## Mo2P3F3 (Cmmm): pressure required for a given mean nearest-neighbour distance

At which pressure does the mean nearest-neighbour distance of Mo2P3F3 (Cmmm) come to 2.11 Å, within 0.01 Å? This is determined by calculations with PBE in the unnamed code. The search is confined to 0, 1.5, 3 and 6 GPa, since runs are possible at these settings only.

The first run, at 0 GPa, gives 2.15 Å.

Status: the value is too high. It is known that pressure usually brings the atoms closer together. Setting 3 GPa lies on the side this indicates, and its result is 2.13 Å.

Fitting a straight line to the last two results puts the target near 6.0 GPa. A run at 6 GPa, the nearest available setting, yields 2.11 Å.

This agrees with the target within tolerance, which ends the search.